## The in-plane stress of Mn3CoNi4 (Cmmm) as a function of biaxial strain in the (001) plane

We ask at which biaxial strain in the (001) plane the in-plane stress of Mn3CoNi4 (Cmmm) reaches 2.13 GPa, within 0.40 GPa, and answer with PET-OMat-S calculations in UPET 0.3.1. Runs are available at -1.6, -0.8, +0.8 and +1.6 % and at no other setting.

A first calculation at -1.6 % gives -4.46 GPa.

The value so far is too low. Since more stretching needs more tensile stress, the search moves to -0.8 %, which gives -2.26 GPa.

A straight line through the last two runs reaches the target at about +0.80 %. The nearest available setting, +0.8 %, gives 2.25 GPa.

With this the search reaches 2.13 GPa within the tolerance and stops.